**Screening crystals that contain aluminium for a chosen value of the formation energy**

Which of 12 crystals that contain aluminium has a formation energy of -2.338 eV/atom, within 0.080 eV/atom, is settled here by calculating the candidates one after another with PBEsol in CP2K. From earlier calculations, the mean nearest-neighbour distance is available for every candidate. These values appear in the table that follows.

| candidate | structure | mean nearest-neighbour distance (Å) |
|---|---|---|
| TiAl | WC type | 2.8454 |
| Li3Al2NiO6 | C2/m | 1.9386 |
| Al2InN3 | Cmc2_1 | 1.9326 |
| AlAgS2 | P3m1 | 2.4060 |
| Al2Cu | antifluorite | 2.4910 |
| Al3Ir | R-3m | 2.6336 |
| ZrAl2 | cubic Laves | 2.7958 |
| AlGaO3 | R-3 | 1.8920 |
| AlInSbP | P3m1 | 2.5747 |
| AlAs | rock salt | 2.6477 |
| TiTaNb2Al8 | Cm | 2.7119 |
| TaAlFe2 | Heusler | 2.5306 |

Earlier results for crystals that contain aluminium show that those with a larger mean nearest-neighbour distance mostly have a higher formation energy. This guides the choice among the candidates.

The first candidate is TiTaNb2Al8, with a formation energy of -0.337 eV/atom.

To bring the value down, the next candidate is AlGaO3, whose mean nearest-neighbour distance is smaller at 1.8920 Å. The result is -2.487 eV/atom.

Drawing a straight line through the last two results places the target near a mean nearest-neighbour distance of 1.9488 Å. The closest remaining candidate is Li3Al2NiO6, with 1.9386 Å, which yields -2.316 eV/atom.

With this result inside the tolerance, the search among crystals ends after three runs.